## On the strain along [100] under uniaxial stress at which ScNbO4 (Cmmm) attains a set uniaxial stress

Target: a uniaxial stress of -2.90 GPa for ScNbO4 (Cmmm), within 0.60 GPa, reached by adjusting the strain along [100] under uniaxial stress. Each run is a SevenNet-l3i5 calculation in SevenNet 0.13.0. Calculations are possible at -1.6, -0.8, +0.8 and +1.6 % and at no other setting.

At -1.6 %, the first result is -6.39 GPa. The value so far is too low. Since more stretching needs more tensile stress, -0.8 % was run next. It gave -3.13 GPa. With this, the target of -2.90 GPa is matched within the tolerance. The search ends here.